### Selecting from crystals of space group R3m by density of states near the Fermi level

This record asks which of 10 crystals of space group R3m has a density of states near the Fermi level of 0.23 states/eV per atom, to within 0.01 states/eV per atom. The density of states near the Fermi level is calculated for one candidate at a time with PBE+D3 in CP2K 2026.2. Structures were taken as relaxed with PBEsol prior to the calculations reported here.

The candidates and their previously known mean atomic mass are listed here.

```
candidate,mean atomic mass (u)
Si3Ge5C2,47.14
In2PN,68.66
ZnInAuO4,63.02
ZnAlAuO4,50.48
In2SbP,95.59
ZnGaAuO4,56.58
SiGe2Sn,73.01
MgGeAsP,50.71
Ge3Sn,84.15
BSbN2,40.15
```

Among crystals of space group R3m, a higher mean atomic mass has mostly gone with a lower density of states near the Fermi level in earlier results. The search used this as a guide. Starting with SiGe2Sn, the calculated density of states near the Fermi level is 0.05 states/eV per atom. To bring the value up, a candidate with a lower mean atomic mass is needed. Si3Ge5C2, whose mean atomic mass is 47.14 u, gives 0.12 states/eV per atom. Too low. Moving to a lower mean atomic mass, the search takes BSbN2, at 40.15 u, which returns 0.23 states/eV per atom. That matches 0.23 states/eV per atom closely enough, so the search stops after three runs.